For a set of 10 crystals that contain antimony, the task is to find one with a density of 7.39 g/cm³, within 0.10 g/cm³. Candidates are calculated one by one with SCAN in VASP 6.6.1. The candidates and their known mean atomic masses are listed in the table.

<table>
<tr><th>candidate</th><th>mean atomic mass (u)</th></tr>
<tr><td>Zr2PdSb3 (P-4m2)</td><td>109.0</td></tr>
<tr><td>Ba4Sb2O (I4/mmm)</td><td>115.5</td></tr>
<tr><td>Al2GaIn5Sb2P6 (Pm)</td><td>70.4</td></tr>
<tr><td>GaInSbAs (Pmm2)</td><td>95.3</td></tr>
<tr><td>ZnAlSbS (R3m)</td><td>61.5</td></tr>
<tr><td>AlInSbAs (P3m1)</td><td>84.6</td></tr>
<tr><td>Ga2InSbAs2 (P3m1)</td><td>87.6</td></tr>
<tr><td>InAlSb2 (P-4m2)</td><td>96.3</td></tr>
<tr><td>InAgSb2 (P-6m2)</td><td>116.6</td></tr>
<tr><td>AlGaInSb3 (P3m1)</td><td>96.1</td></tr>
</table>

Earlier results for crystals that contain antimony show that those with a higher mean atomic mass mostly have a higher density. This was used to guide the choice of the next candidate.

We start with AlGaInSb3, which gives a density of 5.17 g/cm³.

The result is below the target, so we choose a crystal with a higher mean atomic mass, namely Ba4Sb2O (115.5 u). It gives 5.28 g/cm³.

This is too low, so a crystal with a higher mean atomic mass is next: InAgSb2, whose mean atomic mass is 116.6 u. It gives 7.45 g/cm³.

This crystal is therefore the one the search was looking for.